We look among 12 crystals that contain cobalt for one with a mean nearest-neighbour distance of 2.54 Å, within 0.03 Å. Each candidate is calculated separately with vdW-DF-C09 in SIESTA. As a guide we use the mean atomic mass, known for all candidates and listed below.

| candidate | mean atomic mass (u) |
|---|---|
| CaCo2O6 (P-31m) | 28.22 |
| MnAlCo2 (Heusler) | 49.95 |
| Co2NiPdSn4 (P-3m1) | 94.73 |
| CoNi3Si8 (C2/m) | 38.31 |
| Ta3AlCo6Ir2 (Cm) | 108.99 |
| CoPt (R-3m) | 127.01 |
| Co2NiPd (Pmm2) | 70.74 |
| CoNiPt2Ge4 (Pm) | 99.79 |
| VCoO4 (Cmmm) | 28.98 |
| CoPtO2 (R-3m) | 71.50 |
| Fe2CoRh (P4/mmm) | 68.38 |
| ZrCo2Sn (Heusler) | 81.95 |

In earlier work on crystals that contain cobalt, crystals with a higher mean atomic mass mostly had a larger mean nearest-neighbour distance. We rely on this trend, within crystals that contain cobalt, to pick the next candidate.

1. We start with VCoO4 and obtain 1.87 Å.
2. The result is below target, so CoNiPt2Ge4, with a higher mean atomic mass of 99.79 u, is next. It gives 2.40 Å.
3. A linear estimate from the last two points suggests a mean atomic mass near 118.49 u. The closest remaining candidate is CoPt, at 127.01 u, which gives 2.63 Å.
4. Fitting a straight line to the last two results points to a mean atomic mass of about 116.36 u. The nearest candidate left is Ta3AlCo6Ir2 with 108.99 u, and we find 2.41 Å.

The search ends here without a match. From the results so far and the rule we used to guide the search, the crystal we want should have a mean atomic mass between 108.99 u and 127.01 u, but none of the untried candidates falls in that range. The closest result was that of CoPt, at 2.63 Å.